Target: a mean nearest-neighbour distance of 2.457 Å for InCuSe2 (I-42d), within 0.001 Å. I vary the biaxial strain in the (110) plane and calculate with PET-OMAD-S, using UPET. I can only run the calculation at -0.5, 0, +0.5 and +1 %.

I begin with 0 % and get 2.449 Å. I need to correct a value that is too low. Given that stretching a crystal usually moves its atoms apart, the setting to try is +0.5 %. It yields 2.453 Å. A linear estimate gives about +1.00 %. I take +1 %, the nearest setting, and get 2.456 Å. That meets the target of 2.457 Å, and I end the search.